### Finding the biaxial strain in the (001) plane that gives In2AsP (P-4m2) a target density

Here I determine, with GFN1-xTB calculations in tblite 0.8.0, the biaxial strain in the (001) plane at which In2AsP (P-4m2) has a density of 5.11 g/cm³ within 0.01 g/cm³. Only the settings -1, 0, +1 and +2 % can be calculated here.

At +2 %, the first result is 5.04 g/cm³. Because stretching a crystal usually lowers its density and the current value is too low, the next setting to try is 0 %. It gives 5.10 g/cm³. This is within the tolerance, so I stopped after two runs.